This entry seeks, among 13 crystals that contain gallium, one with a maximum zone-centre phonon frequency without LO shift of 377.2 cm⁻¹, within 20.0 cm⁻¹. The maximum zone-centre phonon frequency without LO shift is calculated for one candidate at a time with PET-MAD-S 1.6 in UPET. Known values of mean atomic mass for all candidates are listed below.

```
candidate,mean atomic mass (u)
Al4GaP5 (I-4),33
Al3Ga2SbAs4 (R3m),64
Al2Ga4As3N3 (P3m1),50
Al2GaInSe6 (P-3m1),71
Y5GaN6 (P3m1),50
Ga2BiN3 (Cm),65
NbGa3 (I4/mmm),76
GaInSe2 (R3m),86
AlGa2N3 (P3m1),35
VGaC2 (R3m),36
KZn2Ga (F-43m),60
YAl4GaN6 (Cm),29
Al2GaAsN2 (Cm),38
```

Within crystals that contain gallium, earlier results link a higher mean atomic mass to a lower maximum zone-centre phonon frequency without LO shift in most cases, which guides the choice of candidates. YAl4GaN6 comes first. Its maximum zone-centre phonon frequency without LO shift is 842.0 cm⁻¹. Too high a value calls for a higher mean atomic mass. The candidate Al3Ga2SbAs4, with 64 u, is calculated next and gives 381.3 cm⁻¹. The search ends here, since this crystal meets the target of 377.2 cm⁻¹.